Question: what biaxial strain in the (001) plane gives Si2Ge (C2/m) a mean nearest-neighbour distance of 2.370 Å, within 0.002 Å? Runs at several settings with SevenNet-0 in SevenNet answer it. The available settings are -4.5, -3, -1.5 and 0 %. Runs at other values are not possible.

The first run, at 0 %, gives 2.385 Å. So far the result is too high. From physics we know that stretching a crystal usually moves its atoms apart. Following that, the next run is at -1.5 %, which gives 2.370 Å. The result falls within the tolerance. No further runs are needed.